Among 8 crystals with the fluorite structure, I looked for one with an elastic constant C44 of 39 GPa, within 3 GPa. I calculated the elastic constant C44 with LDA in Quantum ESPRESSO, one candidate at a time.

Each candidate's volume per atom is known from earlier calculations and is given in the following table.

```
candidate,volume per atom (Å³)
BaCl2,30.341
CoSi2,12.225
SrCl2,26.187
NiGe2,14.753
HgF2,13.582
NiSi2,12.737
CaCl2,23.066
LaH2,14.319
```

For crystals with the fluorite structure, the earlier data suggest a pattern: the volume per atom and the elastic constant C44 mostly move in opposite directions. So when I needed a lower elastic constant C44, I looked at candidates with a larger volume per atom.

The first candidate was NiSi2. Its elastic constant C44 came out as 79 GPa.

The value lies above the target, so I went on to SrCl2, whose volume per atom is larger (26.187 Å³). It gave 12 GPa.

Too low. I picked CaCl2 next, with a smaller volume per atom of 23.066 Å³, and obtained 8 GPa.

Here CaCl2 went the wrong way, contrary to the rule of thumb. Clearly more than the volume per atom matters, and I went on from there. Since the result was too low, the next candidate needed a smaller volume per atom. I chose NiGe2, with 14.753 Å³, and got 38 GPa.

The value is close enough to 39 GPa, so this crystal is the one I wanted, found after four runs.